Which of 10 crystals of space group R3m has a maximum zone-centre phonon frequency without LO shift of 673 cm⁻¹, within 30 cm⁻¹? The maximum zone-centre phonon frequency without LO shift is calculated with PET-MAD-S 1.6 in UPET 0.3.1, one candidate at a time.

Earlier calculations give the mean nearest-neighbour distance for each candidate, as listed below.

```
candidate,mean nearest-neighbour distance (Å)
Hg2PH,2.1342
In5Sb4As,2.7694
CaZnSeS,2.4609
NbTlGeC,2.3789
Hf2Si3Ge4C,2.2918
In5As4N,2.4909
MgZn3HgS5,2.3658
B4P3N,1.8179
InPd5Sn,2.6617
MgHgTeSe,2.7004
```

The choice is guided by earlier results for crystals of space group R3m: those with a larger mean nearest-neighbour distance mostly have a lower maximum zone-centre phonon frequency without LO shift. The search begins with InPd5Sn, which gives 200 cm⁻¹. Hf2Si3Ge4C follows, as its mean nearest-neighbour distance of 2.2918 Å is smaller and the last result was too low. The result is 741 cm⁻¹. A straight line through the last two results puts the target at a mean nearest-neighbour distance of about 2.3383 Å. Of those left, MgZn3HgS5 comes nearest (2.3658 Å), and it gives 394 cm⁻¹. After three runs, no crystal matching the target of 673 cm⁻¹ was found. The results and the search rule place the required mean nearest-neighbour distance between 2.2918 Å and 2.3658 Å. No remaining candidate lies in this interval. Closest so far: Hf2Si3Ge4C, with 741 cm⁻¹.